The task is to find which of 9 crystals of space group P4mm that contain bromine has a minimum direct gap of 3.93 eV, within 0.08 eV. The minimum direct gap is calculated one candidate at a time with PBEsol in VASP 6.6.1. Here is the mean nearest-neighbour distance of each candidate, taken from earlier calculations:

| candidate | mean nearest-neighbour distance (Å) |
|---|---|
| RbInBrCl | 3.3197 |
| CsKIBr | 3.4150 |
| Ca6As2Br3Cl3 | 2.8480 |
| KInBrCl | 3.2542 |
| InTlBrCl | 3.2774 |
| Cs2Ge2Br3Cl3 | 2.8139 |
| Cs2Sn2Br3Cl3 | 2.9968 |
| NaInBrCl | 3.0678 |
| CsInBrCl | 3.3868 |

A helpful pattern from earlier work on crystals of space group P4mm that contain bromine is that those with a larger mean nearest-neighbour distance mostly have a larger minimum direct gap. We can use that to decide which candidate to try. For the first run I took RbInBrCl, and the result is 2.74 eV. The value is too low. Going to a larger mean nearest-neighbour distance leads to CsKIBr at 3.4150 Å, which gives 3.96 eV. This crystal is the answer, since its result is within the tolerance of the target.